We search 14 crystals of two elements for a density of states near the Fermi level of 1.52 states/eV per atom, allowing 0.05 states/eV per atom either way. One candidate at a time, the density of states near the Fermi level is calculated with revPBE in FLEUR MaX-R8.1. Before these calculations, all structures were relaxed with r2SCAN.

The table below lists the mean atomic mass of each candidate, which is already known.

| candidate | structure | mean atomic mass (u) |
|---|---|---|
| NbAs | P6_3/mmc | 84 |
| Nb3Sn | Pm-3n | 99 |
| ZrSi | Cmmm | 60 |
| NbGe2 | P6_222 | 79 |
| InPt3 | Cu3Au type | 175 |
| Nb3Mo4 | C2/m | 95 |
| AlRh | CsCl type | 65 |
| Nb3Ga | Pm-3n | 87 |
| GaMo3 | Pm-3n | 89 |
| Nb3In | Pm-3n | 98 |
| V3Au | Pm-3n | 87 |
| YGa2 | P6/mmm | 76 |
| BaAl4 | I4/mmm | 49 |
| SrGa2 | P6/mmm | 76 |

Earlier results for crystals of two elements show that those with a higher mean atomic mass mostly have a higher density of states near the Fermi level as well. We use this to guide the choice among the candidates. The search opens with BaAl4, whose calculated density of states near the Fermi level is 0.27 states/eV per atom. We are too low, which points to a crystal with a higher mean atomic mass. With 99 u, Nb3Sn fits, and it gives 1.47 states/eV per atom. This is the crystal that meets the target, found after two runs.